The target is a volume per atom of 19.6 Å³ for SiO2 (P6_3/mmc), within 0.2 Å³, and the setting to find is the share of Si replaced by Ge. The runs used PBE in GPAW 26.7.0. The setup allows runs at 0, 25, 50, 75 and 100 % and at no other settings.

Starting at 25 % gives 18.6 Å³. This is below the target, and the direction is not yet known. A second run at 50 % gives 19.6 Å³. This lies within the tolerance of the target, which ends the search.